The search concerns HgSnN2 (R3m): which strain along [11-20] under uniaxial stress gives a uniaxial stress of -2.2 GPa, within 0.2 GPa? It is carried out with PET-MAD-S 1.6 in UPET. Runs are restricted to the settings -2.4, -1.2, +1.2 and +2.4 %.

The search begins at +2.4 %, which gives 1.8 GPa. The value so far is too high. Since more stretching needs more tensile stress, +1.2 % was run next. It gave 1.0 GPa. A straight line through the two latest results meets the target at about -3.6 %. The setting -2.4 % is taken as nearest and gives -2.1 GPa. This is close enough to the target. The search was completed in three runs.

The table below lists the runs described above, in the sequence in which they were performed.

| strain (%) | uniaxial stress (GPa) |
|---|---|
| 2.4 | 1.8 |
| 1.2 | 1.0 |
| -2.4 | -2.1 |